The question here is at which biaxial strain in the (10-10) plane the band gap of AlGa5N6 (P3m1) reaches 2.698 eV, within 0.009 eV, and calculations with r2SCAN in the unnamed code are used to answer it. It should be kept in mind that the available settings are restricted to -3.6, -2.4, -1.2 and 0 %, and no calculation can be performed between or beyond them.

Starting at 0 %, one obtains 2.614 eV.

Since the first run used a boundary setting and fell short of the target, there was no choice about the direction in which to proceed. The following run, with -1.2 %, gave 2.697 eV. The value is within the tolerance, so the search stops at this point.